At which pressure does the density of Ba2TiSnO6 (P4/mmm) reach 6.87 g/cm³, within 0.03 g/cm³? Calculations with CHGNet 0.3.0+D3(BJ) in the chgnet package are used to find out. Runs can be done only at 0, 4, 8 and 16 GPa, and at no other settings.

At 0 GPa, the first result is 6.54 g/cm³. 4 GPa comes next, because the value is too low and pressure raises the density. This run gives 6.70 g/cm³.

The last two runs, joined by a straight line, suggest about 8.2 GPa. At 8 GPa, the nearest setting on offer, the result is 6.85 g/cm³. This is close enough to 6.87 g/cm³, and the search ends.